# Matching a desired shear modulus within crystals that contain gallium

Among 14 crystals that contain gallium, the one with a shear modulus of 66.02 GPa, within 2.00 GPa, was sought. The shear modulus was calculated for one candidate at a time with SevenNet-l3i5 in SevenNet. The following table gives the formation energy of the candidates, taken from earlier calculations.

| candidate | structure | formation energy (eV/atom) |
|---|---|---|
| ScAl2GaO6 | Cm | -2.7591 |
| La2ScGaO6 | C2/m | -3.0937 |
| GdGaO3 | R3c | -2.6247 |
| Al2GaInSe6 | R3 | -0.5741 |
| AlGa3PN3 | Pm | -0.4265 |
| Lu3GaInN5 | R3m | -1.1029 |
| NbGaO4 | P2/c | -2.2351 |
| MgScGa3CdO8 | R3m | -2.1468 |
| AlGaAu2O4 | P-3m1 | -1.5268 |
| GaCu2Bi | P-6m2 | 0.0770 |
| CeGa2Ir2 | I4/mmm | -0.6589 |
| YAlGa | Cmcm | -0.5758 |
| Ga3In3Te5Se | Pm | -0.2739 |
| Ga4BiSb3 | P-4m2 | -0.0852 |

In the search, use was made of the tendency, seen in earlier results for crystals that contain gallium, of a higher formation energy to go mostly with a lower shear modulus.

The first candidate is AlGaAu2O4, whose shear modulus was calculated as 57.61 GPa. As the value fell short of the target, MgScGa3CdO8, whose formation energy is lower at -2.1468 eV/atom, was calculated next and gave 54.92 GPa. The calculation for MgScGa3CdO8 contradicted the rule of thumb by moving away from the target. Other factors besides the formation energy are therefore involved, and the search was continued. A crystal with a lower formation energy was needed after this low value, and GdGaO3, at -2.6247 eV/atom, was calculated, giving 62.51 GPa. A straight line through the last two results indicates a formation energy near -2.8457 eV/atom. Among those left, ScAl2GaO6 (-2.7591 eV/atom) is nearest and gave 42.60 GPa. For ScAl2GaO6, the value departed from the target, showing that the formation energy is not all that matters. The search went on. As the value fell short of the target, La2ScGaO6, whose formation energy is lower at -3.0937 eV/atom, was calculated next and gave 65.81 GPa. The search was accordingly concluded, this crystal being the one that was looked for.